# Tuning the mean nearest-neighbour distance of SiGe (R-3m) through the biaxial strain in the (0001) plane

The task is to find the biaxial strain in the (0001) plane at which SiGe (R-3m) has a mean nearest-neighbour distance of 2.4459 Å, to within 0.0020 Å, using calculations with GFN1-xTB in tblite 0.8.0. For this task, the runs have been set up at -2, -1, 0, +1 and +2 % and at no other settings.

Our first run is at -1 %, and it comes out at 2.4396 Å. Since the value is too low and stretching a crystal usually moves its atoms apart, there is no need to test settings on the other side. The next run, at 0 %, produces 2.4473 Å.

The result is within the accepted tolerance, so we can stop. For an exact value of 2.4459 Å, interpolation between the runs gives a setting of about -0.18 %.